We have 11 crystals that contain germanium and want one whose Debye temperature is 397 K, give or take 9 K. The Debye temperature is calculated with PBEsol in the unnamed code, one candidate at a time. We already have the volume per atom for all candidates from earlier work, as follows.

| candidate | volume per atom (Å³) |
|---|---|
| HfGe2N4 (Cc) | 11.7 |
| SrRhGe3 (I4mm) | 19.7 |
| Si3Ge (P3m1) | 20.6 |
| TiGe3N4O2 (P1) | 14.6 |
| CuGeAsSe (R3m) | 21.4 |
| Zn2Ge2Sb3P (C2) | 25.7 |
| TiMoGe (P-62m) | 15.4 |
| LaIrGe (I4_1md) | 22.1 |
| ZnGeAs2 (I-42d) | 22.4 |
| Ru2SiGe (P4/mmm) | 12.9 |
| SiGe2Sn (Pmm2) | 24.8 |

Earlier results for crystals that contain germanium show that those with a larger volume per atom mostly have a lower Debye temperature. We use this to guide the choice.

1. We began with Zn2Ge2Sb3P, whose Debye temperature comes out at 274 K.
2. The result is below the target, so the next pick has a smaller volume per atom. That is SrRhGe3, with 19.7 Å³, and it gives 300 K.
3. That is too low, so we moved to a crystal with a smaller volume per atom: TiMoGe, at 15.4 Å³. It gives 392 K.

With that, we have found the crystal we wanted, and no further candidates need checking.